Find the share of Sb replaced by As for which the lattice parameter a of AlIn3Sb4 (Pmm2) equals 4.4667 Å, within 0.0200 Å. The calculations use AM05 and run in SIESTA 5.4.2. The allowed settings are 0, 37.5, 50, 87.5 and 100 %. We cannot run a calculation at any other setting.

The first run is at 0 %. It gives 4.5647 Å. Step 2. The value from the first run is too high. That run used an end setting, so all remaining settings lie on one side of it. We take 50 % next. The result is 4.3928 Å. Draw a straight line through the last two results. It meets the target near 29 %. We run at 37.5 %, the closest setting. The result is 4.4563 Å. This meets the target of 4.4667 Å within the tolerance. The search took three runs.